### Tuning the mean nearest-neighbour distance of Si5Sn (I-4m2) through the biaxial strain in the (001) plane

In this section I look for the biaxial strain in the (001) plane that brings the mean nearest-neighbour distance of Si5Sn (I-4m2) to 2.392 Å, within 0.003 Å, with calculations done in GPAW at the PBEsol level. Only the settings -3, -1.5, 0, +1.5 and +3 % were available for the runs.

A first run was made at +1.5 % and gave 2.421 Å. It is known that stretching a crystal usually moves its atoms apart. As the current value was too high, this pointed towards -1.5 %, and that run returned 2.390 Å.

This meets the target of 2.392 Å within the tolerance, which brought the search to an end. If one interpolates between the runs, the value of exactly 2.392 Å would lie at about -1.31 %.